The task is to find, among 8 crystals that contain barium, the one with a Debye temperature of 313 K within 9 K. Calculations with PET-OMAD-S in UPET treat the candidates one by one. Earlier calculations give the mean nearest-neighbour distance of each candidate, as the following table lists.

| candidate | mean nearest-neighbour distance (Å) |
|---|---|
| BaTiO3 (R3m) | 2.0522 |
| BaCl2 (fluorite) | 3.1378 |
| BaPd2P2 (I4/mmm) | 2.5928 |
| BaAl2C2 (P-3m1) | 2.2776 |
| Ba2PCl (R-3m) | 3.1958 |
| Ba2Mg4Sb3As (Cm) | 2.9153 |
| BaAl4 (Fmmm) | 2.8365 |
| Ba5Se4S (Immm) | 3.2393 |

Among crystals that contain barium, a larger mean nearest-neighbour distance mostly goes with a lower Debye temperature, according to earlier results. The search uses this to choose candidates.

1. A calculation for BaTiO3, the first candidate, gives a Debye temperature of 423 K.
2. That is too high, so the next candidate has a larger mean nearest-neighbour distance: BaPd2P2, with a mean nearest-neighbour distance of 2.5928 Å. It gives 307 K.

This matches the target of 313 K, and the search ends after two runs.